### Finding the pressure that gives Ru (hcp) the wanted c-axis Drude plasma energy

Using PBE in Quantum ESPRESSO, I search for the pressure at which the c-axis Drude plasma energy of Ru (hcp) equals 9.50 eV, within 0.02 eV. I can only run the calculation at the following settings: 0, 4, 8 and 16 GPa.

At 0 GPa the calculation gives 9.30 eV.
At the extreme setting I started from, the result was too low. With just one direction left open, 8 GPa is next, and it gives 9.51 eV.
At 8 GPa the value is 9.51 eV, which meets the target of 9.50 eV. This took two runs.
An interpolation between the runs suggests that exactly 9.50 eV corresponds to about 7.62 GPa.